Tuning the volume per atom of Mg2SiO4 (spinel) by biaxial strain in the (001) plane

The question is at which biaxial strain in the (001) plane the volume per atom of Mg2SiO4 (spinel) reaches 9.46 Å³, within 0.02 Å³. I answer it with PET-MAD-S 1.6 calculations in UPET. I can run the calculations only at the following settings: -1.6, -0.8, 0, +0.8 and +1.6 %.

I start at +1.6 %. The result is 9.56 Å³. The last run left the value too high. Given that stretching a crystal usually gives it more volume, the next setting should be +0.8 %. With it I get 9.46 Å³. The target of 9.46 Å³ is reached at +0.8 %, with 9.46 Å³. This concludes the search after two runs.